Calculations with PBE in GPAW 26.7.0 are used to find the strain along [0001] under uniaxial stress at which the mean nearest-neighbour distance of Ta2NbCo8Mo (P3m1) comes to 2.484 Å, within 0.001 Å. Only the settings -1.6, -0.8, 0, +0.8 and +1.6 % are available for runs.

A first run is made at 0 %. It gives 2.481 Å.

It is known that stretching a crystal usually moves its atoms apart. As the value obtained so far is too low, the search moves to +1.6 %, and the result there is 2.486 Å.

Following a straight line through the last two runs, the target lies near +0.96 %. The next run uses +0.8 %, the nearest setting, and gives 2.484 Å.

Since this falls within the tolerance, the search is complete after three runs.